**Screening crystals of space group P-4m2 for a target c-axis lattice thermal conductivity at 300 K**

Among 16 crystals of space group P-4m2, one with a c-axis lattice thermal conductivity at 300 K of 47.25 W/(m K), within 6.00 W/(m K), is sought. Calculations use PET-OMat-S in UPET, one candidate per run. Earlier calculations provide the following Debye temperatures for the candidates.

```
candidate	elastic Debye temperature (K)
Al2SbP	362.62
Si7Sn	480.12
ZnBeS2	472.72
InAlSb2	222.25
GaAlAs2	348.06
SiGe3	380.44
B2SbAs	527.71
Cd2TeSe	168.51
ScGa5N6	558.49
YGaN2	351.36
Mg2SeS	289.93
ScInN2	403.14
B2SbP	605.67
Al2CO	855.85
SiC3	1398.72
Al3AsP2	472.25
```

In earlier results for crystals of space group P-4m2, the Debye temperature and the c-axis lattice thermal conductivity at 300 K mostly rise together. A candidate with a higher Debye temperature is therefore expected to have a higher c-axis lattice thermal conductivity at 300 K.

First run: Al3AsP2, giving 26.63 W/(m K). To raise the value, ScGa5N6 (Debye temperature 558.49 K, so higher) is tried: 46.06 W/(m K). With this result inside the tolerance, this crystal is the answer. The search ends.